We search for the biaxial strain in the (100) plane that brings the volume per atom of W3Mo2N5 (Amm2) to 10.20 Å³ within 0.01 Å³, using PET-OMat-S in UPET. Runs are available at -0.8, 0, +0.8 and +1.6 % and at no other setting.

Our first run uses 0 % and returns 10.28 Å³.

It is known that stretching a crystal usually gives it more volume. As the present result is too high, the search continues with -0.8 % and finds 10.20 Å³. This falls inside the tolerance, and no further run is needed.